# Tuning the density of Ge4Sn3Te6Se (Cm) by biaxial strain in the (001) plane

For Ge4Sn3Te6Se (Cm), the biaxial strain in the (001) plane that gives a density of 6.100 g/cm³, within 0.008 g/cm³, is sought with PET-MAD-S 1.6 calculations in UPET. Only the settings -3, -2, -1 and 0 % are available for runs.

Starting at 0 % gives 5.987 g/cm³.

The current value is too low. As stretching a crystal usually lowers its density, the search steps to −2 % and obtains 6.100 g/cm³.

That meets the target of 6.100 g/cm³ within tolerance. The search stops here, after two runs.